Strain along [001] under uniaxial stress needed for a given transverse strain in TiO2 (P4_2/mnm)

Goal: find the strain along [001] under uniaxial stress at which the transverse strain of TiO2 (P4_2/mnm) reaches 0.3 %, within 0.1 %. Calculations with MACE-MPA-0 in MACE. The grid of settings is fixed at -2, -1, +1 and +2 %, so every run has to use one of these.

Run 1: +2 %, result -0.7 %. As a crystal that is stretched in one direction usually shrinks across it, a value that is too low calls for a step toward +1 %. That run gives -0.3 %.

Drawing a line through the last two results gives about -0.5 %. At -1 % the result is 0.3 %. The target is met within tolerance after three runs. No further runs.

For reference, the full sequence of runs is collected in the following table.

| strain (%) | transverse strain (%) |
|---|---|
| 2 | -0.7 |
| 1 | -0.3 |
| -1 | 0.3 |